To find the pressure at which CaSnB2O6 (R-3) has a volume per atom of 11.02 Å³ (within 0.06 Å³), I ran PBE calculations in GPAW. Calculations can only be done at 0, 4, 8, 12 and 16 GPa.

The first run is at 0 GPa and gives 11.37 Å³.

So far the value is too high. The next setting follows from the fact that pressure lowers the volume per atom, which points to 4 GPa. Its result is 10.99 Å³. That meets the target of 11.02 Å³: at 4 GPa the value is 10.99 Å³, after two runs in total.